Objective: a volume per atom of 25.378 Å³ ± 0.080 Å³ for Ge3Sn (P-6m2), reached by adjusting the biaxial strain in the (0001) plane. Method: r2SCAN, run in VASP. The search is confined to -2, -1, 0, +1 and +2 %, since runs are possible at these settings only.

A first run at −2 % gives a value of 24.977 Å³. The result so far is too low, and stretching a crystal usually gives it more volume. On that basis the search continues with −1 %, which returns 25.395 Å³. The search ends here, since the result is close enough to the target. Total: two runs. Interpolation gives approximately −1.04 % for an exact value of 25.378 Å³.